# Selecting one of the crystals that contain indium by its bulk modulus

This section describes how I searched 10 crystals that contain indium for a bulk modulus of 77.32 GPa (within 6.00 GPa), computing the bulk modulus for each candidate in turn with r2SCAN in the unnamed code.

Earlier calculations provide the volume per atom for each candidate, as listed in the following table.

| candidate | structure | volume per atom (Å³) |
|---|---|---|
| GaIn2Sb3 | P3m1 | 33.115 |
| In3AsPN | P3m1 | 22.995 |
| ScAl2InN4 | Pmmm | 10.369 |
| InAu7O4 | C2/m | 18.580 |
| AlGa2In3N6 | P31m | 13.268 |
| GaIn3O6 | R-3 | 12.387 |
| In2TeSe | P4/mmm | 27.826 |
| CaInAsSe | R3m | 31.869 |
| GaInSe3 | P6_3/mmc | 24.885 |
| ScIn3N4 | Pm-3m | 12.345 |

I picked the next candidate using a trend seen in earlier results for crystals that contain indium, where those with a larger volume per atom mostly have a lower bulk modulus. Starting with In2TeSe, I obtain 50.46 GPa. To raise the result, I turned to GaInSe3, which has a smaller volume per atom of 24.885 Å³. Its result is 64.44 GPa. A linear estimate from the last two points gives a volume per atom of about 22.175 Å³, so I chose In3AsPN, whose volume per atom of 22.995 Å³ is the nearest among the remaining candidates. This gives 73.77 GPa. This crystal is therefore the one I was looking for.